For ScAlO3 (R32), the mean nearest-neighbour distance should come to 1.9569 Å, within 0.0020 Å. Calculations with rigid-ion Morse in LAMMPS 22 Jul 2025 determine the biaxial strain in the (0001) plane needed. Calculations are available only at the following settings: -2, -1, 0, +1 and +2 %.

We start at 0 % and obtain 1.9698 Å. The value so far is too high. Since stretching a crystal usually moves its atoms apart, the next run moves to −1 %, which gives 1.9617 Å. Drawing a straight line through the last two results puts the target near −1.6 %. At the nearest setting, −2 %, the result is 1.9539 Å. No setting meets the tolerance. The target of 1.9569 Å lies between the results for the neighbouring settings −2 % and −1 %, but neither is close enough. The nearer one is −2 %, with 1.9539 Å. A straight line between the two results reaches the target at about −1.6 %.

For reference, the runs are repeated below in the sequence in which they were performed.

```
strain (%)  mean nearest-neighbour distance (Å)
0                                        1.9698
−1                                       1.9617
−2                                       1.9539
```